## Finding the biaxial strain in the (0001) plane that gives GaPbTe (R-3m) the wanted mean nearest-neighbour distance

At what biaxial strain in the (0001) plane does the mean nearest-neighbour distance of GaPbTe (R-3m) come to 2.6985 Å, within 0.0006 Å? This is settled by calculations with VASP using r2SCAN+rVV10. Because runs can be performed only at -1.5, -1, -0.5 and 0 %, the discussion that follows is confined to these settings.

At 0 %, the initial calculation yields 2.7097 Å. The result so far was too high, and since stretching a crystal usually moves its atoms apart, the next run used -0.5 %, which gave 2.7060 Å. A linear estimate based on the two latest runs gives roughly -1.51 %, and the calculation at the closest available setting, -1.5 %, returns 2.6981 Å. The result is therefore close enough to the target, and the search concluded after three runs.